Finding the biaxial strain in the (001) plane that gives Al4N3F3 (C2) the volume per atom we want

Which biaxial strain in the (001) plane gives Al4N3F3 (C2) a volume per atom of 10.354 Å³, to within 0.030 Å³? We find out by calculating with PBE in SIESTA. The settings we can actually compute are -2, -1, 0, +1 and +2 %, and that is the full list.

Running first at 0 %, we get 10.069 Å³. Right now we are too low. Here the physics helps: stretching a crystal usually gives it more volume. That points us to +1 %, which gives 10.218 Å³. We take a linear estimate through the last two runs: about +1.9 %. The nearest available setting, +2 %, gives 10.367 Å³. Close enough: the result sits within the tolerance, so the search ends here.